At what pressure does Ti2AlCu (Cmmm) reach a volume per atom of 15.02 Å³, to within 0.03 Å³? I run optB88-vdW calculations in CP2K to answer that. Keep in mind that the setup allows 0, 2, 4 and 6 GPa and nothing else.

Starting at 0 GPa, I get a value of 15.28 Å³.
The value so far is too high. Since pressure lowers the volume per atom, I move to 4 GPa, which gives 14.80 Å³.
A straight line through the last two runs reaches the target at about 2.2 GPa. The nearest setting available is 2 GPa, and it gives 15.03 Å³.
This meets the target 15.02 Å³ within the tolerance, so no further runs are needed.

I put all the runs described so far into the following table, in the order I made them.

\begin{tabular}{lr}
\hline
pressure (GPa) & volume per atom (Å³) \\
\hline
0 & 15.28 \\
4 & 14.80 \\
2 & 15.03 \\
\hline
\end{tabular}